### Matching a desired surface energy across films with (11-20) faces

We sought which of 9 films with (11-20) faces has a surface energy of 2.367 J/m², within 0.020 J/m², calculating the surface energy one candidate at a time with PET-OMat-S+D3(BJ) in UPET 0.3.1. From earlier calculations, the mean nearest-neighbour distance is available for all candidates. These values are listed below.

```
candidate          crystal structure   film  mean nearest-neighbour distance (Å)
ScGaInN3(11-20)                 P3m1  4.8 Å                                2.086
CdHgS2(11-20)                   P3m1  6.2 Å                                2.481
MgZnCd3Te5(11-20)                R3m  9.0 Å                                2.730
ZnHg4Te5(11-20)                  R3m  4.5 Å                                2.721
InBSbP(11-20)                   P3m1  5.8 Å                                2.153
Zn4SeS3(11-20)                  P3m1  5.7 Å                                2.303
In3As2P(11-20)                  P3m1  4.3 Å                                2.569
GaP(11-20)                  wurtzite  9.6 Å                                2.342
InSb(11-20)                 wurtzite  4.7 Å                                2.820
```

The choice among the candidates is guided by earlier results for films with (11-20) faces, in which a larger mean nearest-neighbour distance mostly came with a lower surface energy.

Calculated first, InSb(11-20) has a surface energy of 0.460 J/m². As the result is too low, ScGaInN3(11-20) was taken next because of its smaller mean nearest-neighbour distance, 2.086 Å, and it gives 2.355 J/m². This crystal is therefore the one that was looked for, and the search ends after two runs.